**Effective hole mass across crystals that contain oxygen: search for a target value**

Which of 9 crystals that contain oxygen has an effective hole mass of 0.98 mₑ, within 0.04 mₑ? The effective hole mass is calculated with rVV10 in Quantum ESPRESSO 7.5, one candidate at a time.

From earlier calculations, each candidate has a known minimum direct gap:

| candidate | structure | minimum direct gap (eV) |
|---|---|---|
| CdCO3 | R-3c | 3.44 |
| AsH5C4SO4 | P-1 | 2.56 |
| CdSn3O4 | P4mm | 1.25 |
| ZnSn3O4 | P4mm | 1.62 |
| GeSn3O4 | P4mm | 1.60 |
| MgSn3O4 | P4mm | 1.79 |
| CaCdC2O6 | R-3 | 4.04 |
| SnPb5O6 | Pm | 1.58 |
| PbAs2Te2O2 | R-3m | 0.51 |

Earlier results for crystals that contain oxygen show that those with a larger minimum direct gap mostly have a larger effective hole mass. This guides the choice.

Starting with ZnSn3O4 gives 0.92 mₑ. Since the result falls short of the target, MgSn3O4 follows, with a larger minimum direct gap of 1.79 eV, and yields 1.01 mₑ. The search ends here, after two runs: this crystal meets the target, 0.98 mₑ.